Sought is the biaxial strain in the (001) plane at which Na2S (antifluorite) has a minimum direct gap of 2.24 eV (within 0.01 eV). Calculations with rVV10 in VASP are used for this. Only the settings -2, -1, 0, +1 and +2 % can be used for the runs.

The search is started at 0 %, where 2.30 eV results.
This is too high, and with one run it is not yet known which way to go. A second run is made at -2 %, giving 2.37 eV.
A straight line through the last two runs reaches the target at about +1.7 %. The nearest available setting, +2 %, gives 2.17 eV.
The last two runs are joined by a straight line, which meets the target at about +0.6 %. The nearest setting, +1 %, gives 2.24 eV.
With this, the target of 2.24 eV is met within the tolerance, and the search is ended.